The density of states near the Fermi level of NbWTe2S2 (P-6m2) is to be brought to 0.594 states/eV per atom, within 0.009 states/eV per atom. The required biaxial strain in the (0001) plane is found by runs with rev-vdW-DF2, done in CP2K. Calculations can be carried out at -3.6, -2.4, -1.2 and 0 %, and at no other settings.

The search is started at -2.4 %. The result is 0.610 states/eV per atom. This is too high. From one run, the direction is not known. So a second run is made at -1.2 %. It gives 0.652 states/eV per atom.

The direction was wrong. A run on the other side, at -3.6 %, gives 0.566 states/eV per atom. The target of 0.594 states/eV per atom is bracketed by -3.6 % and -2.4 %. These settings are neighbours, so nothing lies between them. Neither result is within the tolerance. -2.4 % gives the closest value, 0.610 states/eV per atom. The estimate from a straight line between the two is about -2.8 %.